At which pressure does the band gap of Sr2TiSnO6 (P4/mmm) reach 3.339 eV, within 0.010 eV? We answer this with calculations using LAK in VASP 6.6.1. Settings in between cannot be run. The allowed settings are 0, 2, 4 and 8 GPa.

We begin with 0 GPa. This gives 3.305 eV. The first run sits at one end of the available settings. Its value is too low. Settings on one side remain to be tried. Next comes 4 GPa, with a result of 3.411 eV. A linear estimate from the last two runs points to about 1.3 GPa. We take the nearest setting, 2 GPa. The result is 3.359 eV. The settings 0 GPa and 2 GPa sit next to each other, and 3.339 eV lies between their results. The tolerance is not met by either. The nearest result is 3.359 eV, from 2 GPa. A straight line through both results crosses 3.339 eV at about 1.3 GPa.